This search asks which strain along [1-100] under uniaxial stress gives MgTe (wurtzite) a volume per atom of 33.408 Å³, to within 0.010 Å³. Each step is a PBEsol calculation in VASP. Each candidate setting must come from this list: 0, +1, +2 and +3 %.

The first run, at +3 %, gives 33.681 Å³. The current value is too high. It is known that stretching a crystal usually gives it more volume, so the search shifts to +1 % and finds 33.502 Å³. Fitting a straight line to the last two runs, we expect the target at about -0.1 %. The run at 0 %, the nearest setting, returns 33.408 Å³. The value falls inside the tolerance around the target, which ends the search after three runs.